Strain normal to the plane of TaNbP2 (Pc) as a function of biaxial strain in the (001) plane

Calculations with PBEsol in VASP 6.6.1 were used to find the biaxial strain in the (001) plane giving TaNbP2 (Pc) a strain normal to the plane of -1.0 %, within 0.1 %. The set of settings was fixed in advance at -1.5, -0.75, +0.75 and +1.5 %, so runs could be made at these values only.

A first run at +0.75 % gave -0.6 %. The next setting, +1.5 %, was chosen on the side indicated by the fact that a crystal that is stretched in a plane usually gets thinner across it, as the value so far was too high. It gave -1.2 %. The search ended without a match. The settings +0.75 % and +1.5 % are neighbours, and their results bracketed -1.0 %, yet both fell outside the tolerance. The nearest was +1.5 %, at -1.2 %. Linear interpolation between them placed the target at about +1.25 %.